Problem: find the strain along [0001] under uniaxial stress for which the volume per atom of Zr5Ge3 (P6_3/mcm) is 20.33 Å³, within 0.01 Å³. Method: calculations with SevenNet-0, carried out in SevenNet. Runs are possible at 0, +1, +2 and +3 % and at no other setting.

Starting at 0 %, we obtain 20.17 Å³. The value so far is too low. Since stretching a crystal usually gives it more volume, the next setting to try is +2 %, which gives 20.34 Å³.

That result is close enough to 20.33 Å³, and the search stops after two runs. If we interpolate between the runs, exactly 20.33 Å³ corresponds to about +1.88 %.